Using PET-OMat-S in UPET, we calculate the Young's modulus of 12 crystals that contain platinum one after the other until one reaches 243.9 GPa within 5.0 GPa.

The starting point is the volume per atom of each candidate, which earlier calculations supply as follows.

```
candidate          volume per atom (Å³)
PdPt3Ge4 (Pm)                     16.80
AlPtMo6 (Pm-3)                    15.53
PdPtS2 (I4_122)                   19.17
FeCoNi8PdPt (Pm)                  11.75
FeCo3Ni3Pt (C2/m)                 11.66
Ni3Pt5Si7Ge (Pm)                  14.37
Pd4Pt2Si3 (Amm2)                  14.64
AlAgPtRu (F-43m)                  15.15
Co3Ni3Pt2 (P4mm)                  12.12
FeCoNi4Pt3 (Cm)                   12.64
PtIrWMo (Pmmm)                    15.23
TiAl2Pt (Pmn2_1)                  15.50
```

The choice of the next candidate follows a trend seen in earlier results for crystals that contain platinum: a larger volume per atom mostly comes with a lower Young's modulus.

For TiAl2Pt, our first candidate, the calculation yields 114.9 GPa. The value lies below the target. We therefore choose FeCoNi8PdPt, with a smaller volume per atom of 11.75 Å³, and obtain 214.7 GPa. This result is too low, so we turn to a crystal with a smaller volume per atom: FeCo3Ni3Pt, whose volume per atom is 11.66 Å³. It gives 241.2 GPa. With this crystal the search reaches its goal. It takes three runs in all.